Here we search for the pressure that brings the lattice parameter c of CsInSO (Pmm2) to 7.3706 Å, to within 0.0040 Å. Each trial is a calculation with MACE-MPA-0 in MACE 0.3.16. Only 0, 1.5, 3 and 4.5 GPa are available as settings for the runs, and any answer must be chosen from among them.

At 0 GPa, the starting point of the search, the result is 7.4041 Å.

Because the current value is too high, we need to push it the other way. Here a basic physical fact helps: pressure usually shortens the lattice parameters. Following it, we choose 1.5 GPa and obtain 7.3712 Å. The result lies within the tolerance, which means the search is finished. Reaching 7.3706 Å took two runs.